The search covers 12 crystals of space group R3m that contain germanium. Goal: a mean nearest-neighbour distance of 2.444 Å, within 0.030 Å. Each candidate is run separately with PET-MAD-S 1.6 in UPET.

Candidates with their known mean atomic mass:

```
candidate  mean atomic mass (u)
HfSi4GeN8                    34
GeSn4C3                      73
HfSi4Ge4C                    59
Ge4TeSe3                     82
Si7Ge                        34
TaGe2B                       84
CdGeP2                       62
TiGe2N4                      36
ZrGe2N4                      42
HfGe2N4                      54
GeSn6Pb9                    166
GeSnC2                       54
```

Among crystals of space group R3m that contain germanium, those with a higher mean atomic mass mostly have a larger mean nearest-neighbour distance, according to earlier results. The choice follows that.

To begin, HfSi4GeN8 was calculated. It gives 1.861 Å. The last result is below the target, so the search moves to a higher mean atomic mass. TaGe2B, with 84 u, gives 2.363 Å. Too low. A crystal with a higher mean atomic mass comes next: GeSn6Pb9, at 166 u. It gives 2.870 Å. The search ends without a match. Judging by the results so far and the rule behind the search, the wanted crystal should have a mean atomic mass between 84 u and 166 u. None of the untried candidates falls in that range. The closest result was that of TaGe2B, at 2.363 Å.